### Search over biaxial strain in the (010) plane for a chosen Fermi velocity of Nb2CN (Imm2)

The task is to find the biaxial strain in the (010) plane at which the Fermi velocity of Nb2CN (Imm2) reaches 3.340 ×10⁵ m/s, within 0.010 ×10⁵ m/s. Each run is an r2SCAN calculation in VASP 6.6.1. The workflow accepts -1.5, 0, +1.5 and +3 % as settings and no others.

Starting at 0 %, the run returns 3.455 ×10⁵ m/s. Too high, but a single run cannot show which way to move. The second run, at +1.5 %, yields 3.393 ×10⁵ m/s. A straight line through the last two runs reaches the target at about +2.8 %. The nearest available setting is +3 %, which gives 3.339 ×10⁵ m/s. The result matches the target 3.340 ×10⁵ m/s within the tolerance, so no further runs are needed.

For reference, the runs described above appear below in the order of execution.

| strain (%) | mean Fermi velocity (×10⁵ m/s) |
|---|---|
| 0 | 3.455 |
| 1.5 | 3.393 |
| 3 | 3.339 |